This section determines the biaxial strain in the (010) plane for which the volume per atom of MnZnTe2 (P4/mmm) is 22.016 Å³ within 0.030 Å³. All runs use LDA in VASP 6.6.1. Runs are available at 0, +0.75, +1.5 and +2.25 % and at no intermediate or further settings.

The first calculation is done at 0 % and gives 21.645 Å³. So far the result is too low. From physics, stretching a crystal usually gives it more volume. Accordingly, +0.75 % was run next, and it gave 21.837 Å³. A linear estimate based on the last two runs gives +1.45 %. This is rounded to the nearest available setting, +1.5 %, which gives 22.033 Å³. This meets the target within the tolerance. The search stops here, with three runs made in total.